Searching among crystals that contain carbon for a chosen bulk modulus

Among 11 crystals that contain carbon, we look for one with a bulk modulus of 176 GPa, within 4 GPa. The bulk modulus is calculated for one candidate at a time with PET-MAD-S 1.6 in UPET.

The starting point is the formation energy of each candidate, which earlier calculations have already supplied:

| candidate | structure | formation energy (eV/atom) |
|---|---|---|
| Ta2NbC3 | Immm | -0.73 |
| Si4PbC5 | R3m | 0.20 |
| ZrNbRuC | P-6m2 | -0.50 |
| Si4GeC5 | Imm2 | -0.20 |
| Zr2Nb3C2N3 | I4mm | -1.22 |
| HfTi2CN2 | I4mm | -1.71 |
| Ti2Mo2CN | Imm2 | -0.74 |
| Ti5W3C4 | R3m | -0.52 |
| Ta2WCN2 | Pm | -0.69 |
| Zr6AlSiC4 | P-6m2 | -0.92 |
| Tl2CS | R-3m | 0.84 |

Among crystals that contain carbon, a higher formation energy has mostly gone together with a lower bulk modulus in earlier results, and the search makes use of this.

For ZrNbRuC, tried first, the bulk modulus is 210 GPa. The result is above the target. Turning to a crystal with a higher formation energy, we pick Si4GeC5 (-0.20 eV/atom) and get 201 GPa. Joining the last two results with a straight line points to a formation energy near 0.63 eV/atom. The closest remaining candidate is Tl2CS, at 0.84 eV/atom, which yields 83 GPa. A linear estimate from the two latest results suggests a formation energy of roughly 0.02 eV/atom. Among those not yet tried, Si4PbC5 is nearest, with 0.20 eV/atom. Its result is 177 GPa. With this, the target of 176 GPa is met within the tolerance, and the search among the crystals is over.